Task: among 8 films that contain mercury, locate one whose ionisation energy lies within 0.030 eV of 5.813 eV. Each candidate gets its own HSEsol calculation in VASP 6.6.1. We take structures that were relaxed beforehand with PBE, not with the method of these calculations.

The table lists the band gap of every candidate, taken from earlier calculations.

```
candidate        crystal structure                    film  band gap (eV)
HgCdSe2(11-20)                P3m1                   8.8 Å           1.77
HgTe(110)              zinc blende                  11.8 Å           0.85
Na2ZnHgSb2(100)                  –  9 Å, Hg at the surface           0.23
ZnHg2Te3(010)                 Imm2                   6.9 Å           1.60
HgSnPN(11-20)                 P3m1                   7.9 Å           1.27
Hg2SeS(11-20)                 P3m1                   8.7 Å           1.57
Hg2TeSe(11-20)                P3m1                   9.1 Å           1.29
CdHgSeS(11-20)                P3m1                   4.3 Å           2.66
```

Within films that contain mercury, earlier results show that a larger band gap mostly means a higher ionisation energy. The search relies on this rule for these crystals only. We begin the search at CdHgSeS(11-20), which yields 6.439 eV. Too high. We pick HgCdSe2(11-20) with a smaller band gap of 1.77 eV and obtain 6.295 eV. The result lies above the target. Next is Hg2TeSe(11-20), whose band gap is smaller (1.29 eV), and it yields 5.856 eV. From the last two results, a straight line places the target at a band gap of about 1.24 eV. HgSnPN(11-20), with 1.27 eV, lies closest and yields 5.750 eV. The search stops here after four runs. The results so far and the search rule put the wanted band gap between 1.27 eV and 1.29 eV, but none of the untried candidates falls in that range. The closest result is 5.856 eV for Hg2TeSe(11-20).